### Which biaxial strain in the (0001) plane brings ZrNb4C2N3 (R3m) to the wanted mean nearest-neighbour distance

I searched for the biaxial strain in the (0001) plane at which the mean nearest-neighbour distance of ZrNb4C2N3 (R3m) is 2.234 Å, give or take 0.001 Å, using PET-MAD-S 1.6 in UPET 0.3.1. For the setting itself, the options are limited to -1.6, -0.8, 0, +0.8 and +1.6 %.

The first run, at 0 %, gave 2.222 Å.

With the current value too low, and given that stretching a crystal usually moves its atoms apart, the sensible next step was +1.6 %. It produced 2.234 Å.

With that, the target of 2.234 Å is met within the tolerance, and the search is done.